**Determination of the strain along [001] under uniaxial stress at which Ba2ZrTiO6 (Fm-3m) attains a prescribed density**

The aim is to identify the strain along [001] under uniaxial stress for which the density of Ba2ZrTiO6 (Fm-3m) equals 6.204 g/cm³ to within 0.007 g/cm³. This is addressed by calculations with UPET at the PET-OMAD-S level. Runs are possible at 0, +1, +2 and +3 % only, and no other settings were considered.

At +1 %, a value of 6.223 g/cm³ is obtained. It is known that stretching a crystal usually lowers its density. With the value so far too high, +3 % was therefore calculated next, giving 6.156 g/cm³. The last two runs define a straight line that meets the target near +1.6 %. The closest setting that can be used is +2 %, which gives 6.189 g/cm³. Between the neighbouring settings +1 % and +2 %, the calculated values enclose the target of 6.204 g/cm³, yet neither is close enough to it. Of the two, +2 % is closer, giving 6.189 g/cm³. The target is estimated by linear interpolation to be reached near +1.6 %.